The target is a minimum optical phonon frequency of 138 cm⁻¹, with a tolerance of 6 cm⁻¹, among 12 crystals of space group Pnnm. Each candidate is calculated separately with r2SCAN in VASP 6.6.1. The volume per atom of each candidate is already known from earlier calculations:

```
candidate  volume per atom (Å³)
RuP2                     14.553
RuSb2                    21.499
OsAs2                    17.074
CaCl2                    28.090
MgCl2                    21.487
PtO2                     10.795
OsP2                     14.792
NiAs2                    16.243
RuAs2                    16.878
FeP2                     12.551
CaBr2                    33.087
SrCl2                    32.787
```

In earlier results for crystals of space group Pnnm, the volume per atom and the minimum optical phonon frequency mostly move in opposite directions. A larger volume per atom therefore points to a lower minimum optical phonon frequency, and that guides the choice.

I started with RuP2 and got a minimum optical phonon frequency of 198 cm⁻¹. The result is above the target, so I moved to a crystal with a larger volume per atom, namely RuSb2 at 21.499 Å³. It gives 93 cm⁻¹. Linearly, the last two results point to a volume per atom near 18.522 Å³. The next candidate is OsAs2, whose volume per atom of 17.074 Å³ is nearest, and it gives 137 cm⁻¹. The value is acceptably close to 138 cm⁻¹, which makes this crystal the answer.